We search 11 films with (0001) faces for a crystal whose surface energy is 2.695 J/m² to within 0.070 J/m². Each candidate is calculated separately with rigid-ion Morse, using LAMMPS.

Earlier calculations provide the mean nearest-neighbour distance of all candidates, listed here.

```
candidate      crystal structure    film  mean nearest-neighbour distance (Å)
MgSiO3(0001)                 R-3   9.1 Å                                1.789
Al2O3(0001)                 R-3c   8.6 Å                                1.751
SiO2(0001)                P3_221   9.1 Å                                1.546
MgSnO3(0001)                 R-3   4.6 Å                                1.973
MgO(0001)               P6_3/mmc  10.6 Å                                2.025
TiZnO3(0001)                 R-3   9.4 Å                                1.925
TiCoO3(0001)                 R-3  14.0 Å                                1.931
CaSnO3(0001)                 R-3   5.1 Å                                2.085
Li2MnO2(0001)              P-3m1  10.5 Å                                2.031
ZnSnO3(0001)                 R-3  19.1 Å                                2.001
MgTiO3(0001)                 R-3  18.5 Å                                1.930
```

Among films with (0001) faces, a larger mean nearest-neighbour distance has mostly gone with a lower surface energy in earlier results. This guides which candidate to try next.

We start with CaSnO3(0001), which gives 0.962 J/m².

The value is too low. Al2O3(0001), whose mean nearest-neighbour distance is smaller at 1.751 Å, comes next and gives 2.742 J/m².

This crystal therefore meets the target of 2.695 J/m², and the search is complete.